# Choosing the biaxial strain in the (100) plane to tune the in-plane stress of Al3InP4 (Amm2)

Using SIESTA 5.4.2 and WC, we sought the biaxial strain in the (100) plane at which the in-plane stress of Al3InP4 (Amm2) comes to 1.7 GPa, with a tolerance of 0.3 GPa. No setting other than -2, -1, +1 and +2 % can be run.

At -1 %, the starting value is -1.6 GPa. Because more stretching needs more tensile stress, a result that is too low points to +1 %. That run gives 1.6 GPa. The target, 1.7 GPa, is met within tolerance, and the search ends.